Si7GeC8 (P3m1): mean nearest-neighbour distance against strain along [0001] under uniaxial stress

Target: a mean nearest-neighbour distance of 1.8774 Å for Si7GeC8 (P3m1), within 0.0010 Å. The strain along [0001] under uniaxial stress is varied in r2SCAN+rVV10 runs with VASP 6.6.1. Settings are limited to -1, 0, +1 and +2 %.

First run at 0 %: 1.8886 Å.
Stretching a crystal usually moves its atoms apart. With the current value too high, the next setting is -1 %, which yields 1.8779 Å.
That is close enough to the target of 1.8774 Å, and the search stops after two runs.